Using PBEsol in Quantum ESPRESSO 7.5, we search for the biaxial strain in the (010) plane at which the effective hole mass of CaZn2CdO4 (Amm2) equals 0.58 mₑ within 0.01 mₑ. In this exercise, calculations are limited to -1.5, 0, +1.5 and +3 %.

At 0 %, the first calculation gives 0.60 mₑ.

The value lies above the target, and one run alone does not show the direction. So we also calculate at +3 % and get 0.52 mₑ.

One of the runs at 0 % and +3 % is above the target and the other below, so we go to +1.5 % in between. The result is 0.58 mₑ.

That is close enough to the target of 0.58 mₑ, and we stop after three runs.